I used PBEsol in Quantum ESPRESSO to find which of 9 crystals that contain phosphorus reaches a density of 5.10 g/cm³. The tolerance was 0.08 g/cm³, and each run covered one candidate. The mean atomic mass is already known for each candidate. Here it is:

```
candidate,mean atomic mass (u)
TiNbPC (P4/mmm),46
Ga2In2As3P (Pmm2),78
AlGaAsP (P3m1),51
TaNb2P3 (Fdd2),77
AlP3N4 (P-43m),22
Ga2PN (P3m1),46
Al2GaAs2P (Cm),51
Zn2SiGeP4 (I-4),44
AlGaSbP (P3m1),62
```

The choice was guided by earlier results for crystals that contain phosphorus. In those, a higher mean atomic mass mostly came with a higher density. The search began with Zn2SiGeP4. That gives 3.85 g/cm³. That is too low. So the next candidate has a higher mean atomic mass: AlGaSbP, at 62 u. It gives 4.28 g/cm³. The result is below the target. I moved to a crystal with a higher mean atomic mass, TaNb2P3 with 77 u. It comes out at 8.21 g/cm³. I stopped the search after three runs without a match. We were aiming for 5.10 g/cm³. The results and the search rule put the wanted mean atomic mass between 62 u and 77 u. No candidate left untried has a mean atomic mass in that window. The closest was AlGaSbP, with 4.28 g/cm³.